### Finding the thickness of a film with (11-20) faces at which NaCoO2 (R-3m) has a desired mean nearest-neighbour distance

To establish the thickness of a film with (11-20) faces at which the mean nearest-neighbour distance of NaCoO2 (R-3m) equaled 1.9807 Å to within 0.0010 Å, a series of PBE calculations was run in GPAW. Only the settings 4.4, 5.9, 7.3 and 8.8 Å were available for the calculations.

The starting point was 7.3 Å, with a result of 1.9996 Å.

The first value was too high. To find the direction of change, a run at 4.4 Å was added, yielding 1.9809 Å.

The result was accordingly accepted as matching the target of 1.9807 Å, and the search was stopped.